## Tuning the density of Mn2BiSbO6 (R3) by varying the biaxial strain in the (0001) plane

We look for the biaxial strain in the (0001) plane that brings the density of Mn2BiSbO6 (R3) to 7.189 g/cm³, with a tolerance of 0.010 g/cm³, using PBEsol calculations in VASP. Calculations can only be run at the following settings: 0, +0.75, +1.5 and +2.25 %.

The first run, at 0 %, gives 7.387 g/cm³. The value so far is too high. Since stretching a crystal usually lowers its density, the next setting should be +0.75 %, which gives 7.323 g/cm³.

A straight line through the last two runs reaches the target at about +2.32 %. The nearest available setting is +2.25 %, which gives 7.191 g/cm³. As this falls within the tolerance, we stop the search, having made three runs in total.